**Finding the volume per atom that gives SrB (rock salt) the pressure we want**

We now use VASP 6.6.1 and r2SCAN to find out at what volume per atom the pressure of SrB (rock salt) comes to 0.9 GPa, allowing a tolerance of 0.2 GPa. Runs are possible at 25.716, 26.252, 27.323, 27.859 and 28.662 Å³, and at no other settings in between or beyond these.

Starting at 28.662 Å³, we obtain -2.2 GPa. At the moment the value is too low. It helps to recall that a smaller volume means a higher pressure. Following this, we choose 27.859 Å³, and the result is -1.3 GPa. A straight line through the last two runs reaches the target at about 25.90 Å³. The nearest setting available is 25.716 Å³, which gives 1.7 GPa. If we draw a straight line through the last two results, it meets the target at roughly 26.29 Å³. We therefore run at 26.252 Å³, the closest available setting, and get 0.8 GPa. This lies within the tolerance, so the search is finished after four runs.